# Adjusting the biaxial strain in the (001) plane to set the mean nearest-neighbour distance of SnPb4Te3S2 (C2/m)

This section asks which biaxial strain in the (001) plane gives SnPb4Te3S2 (C2/m) a mean nearest-neighbour distance of 2.9711 Å, within 0.0009 Å. Each run is an LDA calculation in SIESTA. Runs can be carried out at -1, -0.5, 0, +0.5 and +1 % but not in between or beyond these settings.

The first run, at 0 %, gives 2.9766 Å. It is well established that stretching a crystal usually moves its atoms apart. With the current value too high, the sensible next choice is -0.5 %, and it yields 2.9710 Å. This meets the tolerance, and the search ends here, having taken two runs in total. Between the runs, an interpolation suggests that 2.9711 Å is reached exactly at about -0.491 %.